Search of films that contain aluminium for a set value of band gap

This section records a search among 15 films that contain aluminium for one with a band gap of 0.58 eV, with a tolerance of 0.10 eV. Candidates are calculated one after another with r2SCAN using VASP. For each candidate, the mean nearest-neighbour distance is already known from previous calculations and is tabulated below.

| candidate | crystal structure | film | mean nearest-neighbour distance (Å) |
|---|---|---|---|
| Al2Pt(110) | antifluorite | 6.3 Å | 2.50 |
| MnAl12(001) | Im-3 | 11.1 Å | 2.60 |
| Li5AlO4(010) | Pmmn | 9.6 Å | 1.82 |
| Al5Cu4Au(010) | Cm | 6.2 Å | 2.49 |
| AlP(10-10) | wurtzite | 6.7 Å | 2.29 |
| Al2InSb3(010) | Imm2 | 13.3 Å | 2.69 |
| AlCuS2(110) | I-42d | 5.6 Å | 2.21 |
| AlIn2SbP2(010) | Imm2 | 10.7 Å | 2.52 |
| InAlSb2(11-20) | R3m | 9.0 Å | 2.71 |
| AlGaInP3(010) | Cm | 5.9 Å | 2.37 |
| AlGaPN(11-20) | P3m1 | 8.7 Å | 2.00 |
| AlBN2(11-20) | P3m1 | 10.0 Å | 1.60 |
| GaAlAs2(11-20) | R3m | 6.1 Å | 2.44 |
| MgAl2AgAu2(11-20) | P-3m1 | 9.0 Å | 2.69 |
| AlInSbP(11-20) | P3m1 | 6.4 Å | 2.46 |

Among films that contain aluminium, a larger mean nearest-neighbour distance has mostly gone with a smaller band gap in earlier results, and the choice of candidates is guided by this.

First, Al5Cu4Au(010) is calculated, giving a band gap of 0.00 eV. Too low, so the search moves to a smaller mean nearest-neighbour distance. AlGaInP3(010), at 2.37 Å, yields 0.91 eV. A straight line through the last two results puts the target at a mean nearest-neighbour distance of about 2.41 Å. Of the candidates left, GaAlAs2(11-20) comes closest (2.44 Å), and it gives 0.60 eV. This is the crystal sought, as its value is close enough to 0.58 eV.